**Selection among crystals of space group Cm by maximum zone-centre phonon frequency without LO shift**

Calculations with MACE-MPA-0 in MACE 0.3.16 are carried out on 14 crystals of space group Cm, one at a time, to find one with a maximum zone-centre phonon frequency without LO shift of 435 cm⁻¹, within 30 cm⁻¹. The table below lists the previously calculated volume per atom for each of the candidates.

| candidate | volume per atom (Å³) |
|---|---|
| ScNb2AlO8 | 13.297 |
| GaIn5As5N | 25.987 |
| Y2TaSbO8 | 13.518 |
| MgTiS3 | 20.129 |
| MoSi3C4 | 11.050 |
| ZnHgSe2 | 27.130 |
| Ni3Au2Sb2 | 17.202 |
| ScAl4Ga3N8 | 11.508 |
| Cu2GeSe3 | 22.385 |
| MgZn3O4 | 12.338 |
| In5Sb2P3 | 29.997 |
| Ca2ZnCdO4 | 15.765 |
| Ge2Sb2Te4Se | 31.557 |
| YSc3Ga2N6 | 13.877 |

Previous calculations on crystals of space group Cm show a tendency for the maximum zone-centre phonon frequency without LO shift to be lower when the volume per atom is larger. This tendency informs the choice of the next candidate.

The first candidate is YSc3Ga2N6, whose maximum zone-centre phonon frequency without LO shift comes out as 611 cm⁻¹. As the result is too high, a candidate with a larger volume per atom is taken next. For MgTiS3 (20.129 Å³), the calculation gives 417 cm⁻¹. This crystal is therefore the one sought, and the search ends after two runs.